At which shear strain between [001] and [100] does the mean nearest-neighbour distance of ZrTiPb2O6 (Pmm2) reach 2.0273 Å, within 0.0010 Å? Calculations with MACE-MPA-0+D3(BJ) in MACE answer this. We can compute the crystal only at 0, +1.5, +3 and +4.5 %.

The search opens at 0 % with a result of 2.0500 Å. No setting lies past the first one, and that first run gives a value that is too high. The search therefore turns to the remaining side and tries +3 %, which produces 2.0269 Å.

This one is within the tolerance, and the search finishes. To reach precisely 2.0273 Å, interpolation between the runs suggests a setting of about +2.95 %.